# Search for a specified Debye temperature in crystals that contain cobalt

The aim is to find, among 9 crystals that contain cobalt, one whose Debye temperature equals 337.6 K within 9.0 K. Candidates are calculated one at a time with SevenNet-0, using SevenNet. Earlier calculations provide the mean nearest-neighbour distance of each candidate, listed as follows.

```json
[
  {"candidate": "Co2Ni2RuSi10", "structure": "I4mm", "mean nearest-neighbour distance (Å)": 2.3406},
  {"candidate": "TaCo3Rh3W", "structure": "P-4m2", "mean nearest-neighbour distance (Å)": 2.6255},
  {"candidate": "MnCoNiPd", "structure": "Pmm2", "mean nearest-neighbour distance (Å)": 2.4821},
  {"candidate": "Na3Ti2CoO6", "structure": "C2/m", "mean nearest-neighbour distance (Å)": 2.1016},
  {"candidate": "Co4Ni", "structure": "Immm", "mean nearest-neighbour distance (Å)": 2.4587},
  {"candidate": "Na2GaCoO4", "structure": "P-3m1", "mean nearest-neighbour distance (Å)": 2.1229},
  {"candidate": "TiNbCo4", "structure": "Pmma", "mean nearest-neighbour distance (Å)": 2.4881},
  {"candidate": "In2Co3Bi2", "structure": "C2/m", "mean nearest-neighbour distance (Å)": 2.6336},
  {"candidate": "In6CoCu2Au3", "structure": "P2/m", "mean nearest-neighbour distance (Å)": 2.7170}
]
```

Earlier results for crystals that contain cobalt show that those with a larger mean nearest-neighbour distance mostly have a lower Debye temperature. This guides the choice of candidates.

We start with In6CoCu2Au3, which gives 150.7 K. This is below the target, so a crystal with a smaller mean nearest-neighbour distance is next: Co4Ni, with 2.4587 Å. It gives 401.1 K. Linear estimation from the last two results points to a mean nearest-neighbour distance of about 2.5242 Å. We take TiNbCo4, whose mean nearest-neighbour distance of 2.4881 Å is the closest available, and obtain 368.0 K. Being above the target, the result calls for a larger mean nearest-neighbour distance. The next candidate, TaCo3Rh3W at 2.6255 Å, gives 288.7 K. The results indicate that the wanted crystal should have a mean nearest-neighbour distance between 2.4881 Å and 2.6255 Å, in line with the rule used to select candidates. None of the candidates not yet computed lies in this range. The closest value obtained was 368.0 K, for TiNbCo4, with 337.6 K as the target. The search comprised four runs in total.